Which of 11 crystals with the rock-salt structure has a density of 4.176 g/cm³, within 0.200 g/cm³? We calculate the density with r2SCAN+D3(BJ) in VASP, one candidate at a time. The mean atomic mass of each candidate is already known and is listed below.

| candidate | mean atomic mass (u) |
|---|---|
| BaO | 77 |
| CsH | 67 |
| BaTe | 132 |
| KF | 29 |
| MgSe | 52 |
| CuI | 95 |
| CdO | 64 |
| SrO | 52 |
| BiI | 168 |
| LaS | 85 |
| AgI | 117 |

We can use a trend from earlier results for crystals with the rock-salt structure: those with a higher mean atomic mass mostly show a higher density.

Starting with BaO, we obtain 6.048 g/cm³.

Since the result is above the target, the next candidate should have a lower mean atomic mass. We choose KF (29 u), which gives 2.613 g/cm³.

The result is too low. Going to a higher mean atomic mass leads us to CdO (mean atomic mass 64 u), with a result of 8.183 g/cm³.

The result lies above the target, so we pick MgSe, whose mean atomic mass of 52 u is lower. Its result is 4.294 g/cm³.

That is within the tolerance, so the search ends with this crystal.